At which biaxial strain in the (10-10) plane does the strain normal to the plane of Al2GaIn2P5 (R3m) reach 0.78 %, within 0.07 %? Calculations with PBEsol in the unnamed plane-wave code answer this. Only the settings -1, -0.5, +0.5 and +1 % are available for a run, and the search stays within them.

The search begins at +0.5 %, which gives −0.35 %.

So far the value is too low. We know that a crystal that is stretched in a plane usually gets thinner across it. This points to −1 % as the next setting, and it yields 0.74 %. That is close enough to the target of 0.78 %, and the search ends here.